A search was made for the biaxial strain in the (001) plane at which the volume per atom of CuSn3O4 (P4mm) equals 16.10 Å³ to within 0.03 Å³, using PBE+D3(BJ) as implemented in VASP 6.6.1. Calculations are available only at -1.6, -0.8, 0, +0.8 and +1.6 %, so the search is confined to these settings.

A first run at +0.8 % produces 16.51 Å³. Because stretching a crystal usually gives it more volume, a result that is too high points to the side of the range where 0 % lies, and the run at that setting gave 16.38 Å³. A straight line through the last two results reaches the target at about -1.72 %. The nearest available setting is -1.6 %, which gives 16.12 Å³. This is close enough to the target of 16.10 Å³, and the search ended after three runs.